### Locating a required volume per atom among crystals that contain calcium

The question is which of 11 crystals that contain calcium reaches a volume per atom of 31.94 Å³ to within 0.70 Å³. Candidates are calculated one after another with PBE in SIESTA. The mean atomic mass of each candidate is already known and is listed below.

| candidate | mean atomic mass (u) |
|---|---|
| CaSc2CO2 (I4/mmm) | 29 |
| BaCa2PbO (P4/mmm) | 88 |
| Na3CaYSe4 (P-43m) | 57 |
| Ca2SO (P4/mmm) | 32 |
| BaCaZr2O6 (P4/mmm) | 46 |
| CaLuAl4Ge4 (P2/m) | 61 |
| CaZn2Ag (Heusler) | 70 |
| Sr3Ca3Hg4 (Amm2) | 119 |
| CaMg2N2 (P-3m1) | 23 |
| CaClF (P4/nmm) | 32 |
| Ca2HfGeO6 (Fm-3m) | 43 |

Within crystals that contain calcium, the mean atomic mass and the volume per atom have so far tended to rise together, those with a higher mean atomic mass mostly having a larger volume per atom. This informs the selection.

1. CaSc2CO2 is calculated first, giving a volume per atom of 15.25 Å³.
2. Since the value lies below the target, BaCa2PbO is chosen for its higher mean atomic mass of 88 u. Its result is 27.21 Å³.
3. Linear estimate from the last two results: a mean atomic mass of about 111 u. The closest candidate left is Sr3Ca3Hg4, at 119 u, which gives 31.62 Å³.

This crystal is therefore the one sought, and no further candidates are examined.